Objective: a band gap of 2.89 eV ± 0.07 eV among 12 crystals that contain zinc. Method: LDA in GPAW, one candidate per run. Prior to these calculations, all structures had been relaxed with PBE. Values of mean atomic mass, available for all candidates, are given in the following table.

\begin{tabular}{lrr}
\hline
candidate & structure & mean atomic mass (u) \\
\hline
MgZn2O3 & Cm & 33.84 \\
Zn4Te2SeS & P4mm & 78.47 \\
ZnO & rock salt & 40.69 \\
Ta2ZnGe & Pmmm & 124.98 \\
MgZnSiO4 & Imma & 25.97 \\
ZnO & wurtzite & 40.69 \\
MgZnSe2 & P6\_3mc & 61.91 \\
ZnCdHgTe3 & Imm2 & 126.86 \\
Zn2CuO3 & P3m1 & 40.38 \\
MgZn7O8 & P3m1 & 38.12 \\
ZnS & zinc blende & 48.72 \\
Zn2As3I & C2/c & 80.40 \\
\hline
\end{tabular}

Earlier results for crystals that contain zinc show that those with a higher mean atomic mass mostly have a smaller band gap. This guides the choice of candidates.

Run 1: Zn2As3I, 0.82 eV. The value falls short of the target. Next is MgZnSiO4, which has a lower mean atomic mass (25.97 u). Result: 2.91 eV. This crystal meets the target, and no further candidates need to be checked.